# Which share of Ru replaced by Ir gives Ru (hcp) the wanted mean nearest-neighbour distance

The aim is to find the share of Ru replaced by Ir at which the mean nearest-neighbour distance of Ru (hcp) comes to 2.638 Å, within 0.004 Å, using vdW-DF-C09 calculations in SIESTA. Calculations can be carried out only at the following settings: 0, 25, 50, 75 and 100 %.

The search starts at 75 %, which gives 2.680 Å.

Too high so far. With only one run the direction is unknown, so 25 % is tried next and gives 2.648 Å.

Drawing a straight line through the last two results points to about 9 %. At 0 %, the nearest setting available, the result is 2.638 Å.

Here the result falls within the tolerance, which concludes the search.